Calculations with PET-MAD-S 1.6 in UPET 0.3.1 determine the biaxial strain in the (100) plane at which the volume per atom of ZrO2 (P2_1/c) comes to 11.56 Å³, within 0.02 Å³. The available settings are limited to -1.6, -0.8, 0, +0.8 and +1.6 %.

A first calculation at 0 % yields 11.82 Å³.

It is known that stretching a crystal usually gives it more volume. The value so far being too high, -1.6 % was chosen next and gave 11.57 Å³.

The target of 11.56 Å³ is met within the tolerance, and the search is complete.